This entry looks for a surface energy of 1.437 J/m², to within 0.040 J/m², among 16 films that contain indium, calculating one candidate at a time with PBEsol in VASP 6.6.1. Mean nearest-neighbour distances for each candidate, from earlier calculations:

```
candidate         crystal structure    film  mean nearest-neighbour distance (Å)
In3As2P(100)                  I-4m2   6.4 Å                               2.5875
InTe(110)                      C2/m   8.3 Å                               2.9034
In3Au2Sn(11-20)                 R3m   4.6 Å                               2.8142
CaIn2(11-20)               P6_3/mmc   4.9 Å                               3.0179
LiInSi2O6(001)                 C2/c   7.6 Å                               1.6934
GaInO3(0001)                    R-3   9.4 Å                               1.9858
In2Si2O7(110)                  C2/m   5.2 Å                               1.7253
In5BiSb4(11-20)                 R3m   7.0 Å                               2.8341
Ga2InSb2P(100)                I-4m2   8.5 Å                               2.5345
GaIn2AsN2(11-20)               P3m1   5.4 Å                               2.1020
In5AsP2N2(100)                I-4m2   7.9 Å                               2.3029
Al2InAsP2(100)                 Imm2   8.0 Å                               2.3890
InGaZnO4(11-20)                 R3m   5.0 Å                               1.9359
MgIn2Sb(010)                     Cm  10.3 Å                               3.0281
GaInS3(10-10)                   R32   7.3 Å                               2.3499
ScIn2Cu3O6(010)                C2/m  14.8 Å                               1.8950
```

Earlier results for films that contain indium show that those with a larger mean nearest-neighbour distance mostly have a lower surface energy. This guides the choice among the candidates. Starting with In3Au2Sn(11-20), the result is 0.681 J/m². The result lies below the target, so the search moves to a smaller mean nearest-neighbour distance. ScIn2Cu3O6(010), at 1.8950 Å, gives 0.958 J/m². Too low. Next is LiInSi2O6(001), which has a smaller mean nearest-neighbour distance (1.6934 Å), giving 1.414 J/m². After three runs, LiInSi2O6(001) hits the target of 1.437 J/m² with 1.414 J/m².